# Crystals that contain gallium: selection of a crystal with a given elastic constant C11

The aim is to identify which of 12 crystals that contain gallium has an elastic constant C11 of 163.3 GPa, within 10.0 GPa. The elastic constant C11 is calculated for one candidate at a time with PET-OMat-S in UPET 0.3.1. The following values of mean nearest-neighbour distance were taken from earlier calculations on the candidates.

| candidate | structure | mean nearest-neighbour distance (Å) |
|---|---|---|
| Ce2GaSb4As | I4mm | 3.16 |
| LaLuCrGa6 | F-43m | 2.63 |
| AlGaSbN | R3m | 2.15 |
| GaIn5N6 | P-6m2 | 2.16 |
| AlGa2AsN4 | P-42m | 1.97 |
| GaInN2 | P4/mmm | 2.26 |
| AlGaW6 | Pm-3 | 2.57 |
| GaIn3N4 | P-43m | 2.07 |
| YGa2 | P6/mmm | 2.69 |
| Al2Ga3BN6 | P3m1 | 1.80 |
| Ga7InSb8 | F-43m | 2.70 |
| Ga2InBiAs2 | P3m1 | 2.61 |

In earlier results for crystals that contain gallium, the mean nearest-neighbour distance and the elastic constant C11 mostly move in opposite directions: a larger mean nearest-neighbour distance goes with a lower elastic constant C11. This trend is used in selecting the next candidate. The search begins with Ga7InSb8, giving 64.4 GPa. To bring the value up, the next pick had a smaller mean nearest-neighbour distance. It was GaInN2, whose mean nearest-neighbour distance was 2.26 Å, and the result was 338.9 GPa. A linear estimate from the last two points places the target near a mean nearest-neighbour distance of 2.54 Å. The closest remaining candidate is AlGaW6, at 2.57 Å, which yielded 472.1 GPa. The result for AlGaW6 moved away from the target, contrary to the rule of thumb, so the mean nearest-neighbour distance is evidently not the only factor. The search continues. To bring the value down, the search moved to a larger mean nearest-neighbour distance: YGa2, with 2.69 Å, gave 162.3 GPa. This crystal reproduces 163.3 GPa within the tolerance and is therefore the one that was looked for.